Question: at which pressure does the band gap of Rb2Se (antifluorite) reach 2.350 eV, within 0.020 eV? We answer this with SCAN calculations in GPAW. Runs can be done at 0, 1, 2 and 4 GPa and nowhere else. Any answer has to come from one of these settings.

The search begins at 4 GPa, with a result of 2.474 eV. Run one sat at the edge of the available settings. The value it gave was too high. So the search can only move one way from here. Next up is 1 GPa, which gives 2.270 eV. A straight line through the last two runs reaches the target at about 2.2 GPa. The nearest available setting is 2 GPa, which gives 2.347 eV. That is within the tolerance of the target. The search ends here.